# Search over biaxial strain in the (0001) plane for a chosen volume per atom of MgZn2O3 (P3m1)

For MgZn2O3 (P3m1) I look for the biaxial strain in the (0001) plane that brings the volume per atom to 12.203 Å³, give or take 0.020 Å³, using PBE in VASP 6.6.1. Runs are possible at -0.75, 0, +0.75 and +1.5 % only, so I have to work with those points.

First run at 0 %: 12.317 Å³.

The last result is too high, and stretching a crystal usually gives it more volume. I therefore chose -0.75 % as the next setting. Result: 12.199 Å³.

That is inside the tolerance, and I need no further runs.

Interpolated between the runs, the value would be exactly 12.203 Å³ at roughly -0.725 %.